**Matching a target maximum zone-centre phonon frequency without LO shift among crystals of space group Pmmm that contain germanium**

The question is which of 10 crystals of space group Pmmm that contain germanium has a maximum zone-centre phonon frequency without LO shift of 228.1 cm⁻¹, within 10.0 cm⁻¹. To answer it, the maximum zone-centre phonon frequency without LO shift is calculated with PET-OMat-S in UPET, one candidate after the other.

The table lists the volume per atom of each candidate, taken from earlier calculations.

| candidate | volume per atom (Å³) |
|---|---|
| WSi2GeO8 | 9.7 |
| Ti8Si7Ge | 14.9 |
| TiTaSiGe | 16.1 |
| Ta2ZnGe | 16.5 |
| Zr2SiGeTe8 | 32.2 |
| Cd2Ge2Te3Se | 26.9 |
| TiTaGe2 | 16.5 |
| Ti2V2Si3Ge | 14.2 |
| HfTi3Si2Ge2 | 16.3 |
| Ge2Sn2TeSe3 | 26.6 |

Earlier results indicate that, for crystals of space group Pmmm that contain germanium, the maximum zone-centre phonon frequency without LO shift is mostly lower where the volume per atom is larger. The choice of candidates follows this pattern.

1. We start with TiTaSiGe, which gives 354.1 cm⁻¹.
2. Since the value is too high, we turn to Ta2ZnGe, with a larger volume per atom of 16.5 Å³. The result is 226.1 cm⁻¹.

The result is close enough to 228.1 cm⁻¹, so this crystal is the one the search was looking for.